Setting the extinction coefficient at 193 nm of ZrZnCu2Se4 (I-42m) by adjustment of share of Cu replaced by Ag

This memo describes a search for the share of Cu replaced by Ag at which ZrZnCu2Se4 (I-42m) has an extinction coefficient at 193 nm of 1.59, with a tolerance of 0.02. The calculations use PBEsol (shifted to the MN15 gap) in VASP 6.6.1. Calculations are available only at the following settings: 0, 25, 50, 75 and 100 %.

The search begins at 50 %, which gives 1.93. This is above the target. As a single run does not show in which direction to move, a second run is made at 100 %. It gives 2.04. The previous change moved away from the target. A run on the other side, at 25 %, gives 1.79. The direction was correct but the step too short. Continuing to 0 % gives 1.59. This satisfies the tolerance, and the search is concluded.

All runs discussed in the preceding text are summarized in the table below, in order of execution.

```
share replaced (%)  extinction coefficient at 193 nm
50                                              1.93
100                                             2.04
25                                              1.79
0                                               1.59
```